The aim is to find the biaxial strain in the (0001) plane at which Al5As3P2 (R3m) has a volume per atom of 21.55 Å³, within 0.03 Å³. Each run is a PBE+D3(BJ) calculation in CP2K. Calculations are limited to -1, -0.5, 0, +0.5 and +1 %.

Starting at 0 % gives 21.82 Å³. The result so far is too high, and stretching a crystal usually gives it more volume. This points to -0.5 %. Result: 21.65 Å³. A straight line through the last two runs reaches the target at about -0.79 %. The nearest available setting is -1 %, which gives 21.49 Å³. The search ends without a match. Interpolating linearly between -1 % and -0.5 % puts 21.55 Å³ near -0.81 %, but no available setting lies there. -1 % comes closest, at 21.49 Å³.